Searching crystals that contain niobium for a target effective hole mass

Which of these 13 crystals that contain niobium has an effective hole mass of 0.68 mₑ, within 0.07 mₑ? We find out by running PBEsol in VASP 6.6.1 on one candidate at a time. Earlier calculations already give the minimum direct gap of each candidate, so we list them here.

```
candidate            minimum direct gap (eV)
Li3NbTe3Se (R3m)                       1.904
NbBO4 (I4_1/amd)                       2.794
NbAlPb2O6 (P4/mmm)                     0.810
Sr2ScNbO6 (I4/m)                       3.085
La3NbO7 (Cmcm)                         3.033
Ta2Nb4O15 (Cm)                         2.766
NbBiO4 (P2/c)                          2.219
Sr2NbSbO6 (I4/m)                       1.161
Y3NbO7 (Pnma)                          3.050
TaNbBi2O8 (Pm)                         2.523
NbSe2F (P2_12_12_1)                    0.527
NbAlO4 (Pnc2)                          3.334
NbTl3Se4 (I-43m)                       1.849
```

For crystals that contain niobium, earlier results tell us something useful: when the minimum direct gap is larger, the effective hole mass is mostly larger too. So we let the minimum direct gap steer the search.

1. We begin with NbBiO4 and get 0.88 mₑ.
2. The result is above the target, so we go for a smaller minimum direct gap. With Li3NbTe3Se, at 1.904 eV, we get 0.99 mₑ.
3. With Li3NbTe3Se, we move further from the target instead of closer. So minimum direct gap doesn't decide everything, and we go on. Since we're above the target, we try Sr2NbSbO6, with its smaller minimum direct gap of 1.161 eV. It gives 0.31 mₑ.
4. We take a linear estimate through the last two results: a minimum direct gap of about 1.565 eV. The best match left is NbTl3Se4, at 1.849 eV, which gives 0.62 mₑ.

This crystal meets 0.68 mₑ, and we need to look no further.